Which of the films that contain oxygen has the wanted electron affinity

The target is an electron affinity of 4.95 eV, within 0.10 eV. There are 16 films that contain oxygen to choose from. Candidates are calculated one by one, using LDA in VASP 6.6.1. The geometries were not relaxed in this step. They had been relaxed with PBEsol before. The band gap of every candidate is known from earlier calculations. Here they are.

```
candidate          crystal structure                     film  band gap (eV)
TaInO4(001)                     P2/c                    7.8 Å           2.58
AlGaO3(100)                     C2/m                   11.7 Å           3.08
GeSnO4(100)                        –   10 Å, O at the surface           0.61
TiSiO4(100)                   Pmn2_1                    8.4 Å           2.17
SnSiO4(010)                     Cmmm                    6.4 Å           1.62
Cu2O(111)                      Pn-3m                    7.3 Å           0.62
ZrTiO4(001)                     P2/c                   12.7 Å           2.19
LiNbO3(0001)                     R-3                    9.4 Å           4.00
Sc2InCu3O6(11-20)                  –  10 Å, In at the surface           0.99
Rh2O3(0001)                     R-3c                    9.2 Å           0.38
TiO2(100)                   P4_2/mnm                   11.5 Å           2.02
SiO2(100)                     Pna2_1                   10.2 Å           2.25
LiGaO2(001)                 I4_1/amd                    6.4 Å           1.24
Si3GeO8(001)                    Immm                    9.1 Å           2.14
LiAlO2(001)                 P4_12_12                    4.7 Å           3.49
Sc2O3(0001)                     R-3c                    4.7 Å           2.52
```

Among films that contain oxygen, a larger band gap mostly goes with a smaller electron affinity. Earlier results show this. We use it to pick the next candidate.

1. The search begins with Sc2InCu3O6(11-20). The electron affinity is 3.92 eV.
2. This lies below the target. A smaller band gap should help. Rh2O3(0001) is taken next, with a band gap of 0.38 eV. The result is 4.94 eV.

The value lies within the tolerance. The crystal we wanted has been found.